At which share of Se replaced by S does Sb2TeSe2 (R3m) have a density of 6.3 g/cm³? Tolerance 0.1 g/cm³. Runs use PET-OMat-S+D3(BJ) in UPET 0.3.1. Settings are limited to 0, 25, 50, 75 and 100 %. Other values cannot be run.

Run 1, at 100 %, gives 5.5 g/cm³. Too low at the first run, which sat at the edge of the settings. So we can only go one way. The next run uses 75 %. Result: 5.7 g/cm³.

A line through the last two points hits the target near 0 %. Closest option is 0 %. Got 6.3 g/cm³. That is within the tolerance. We stop here.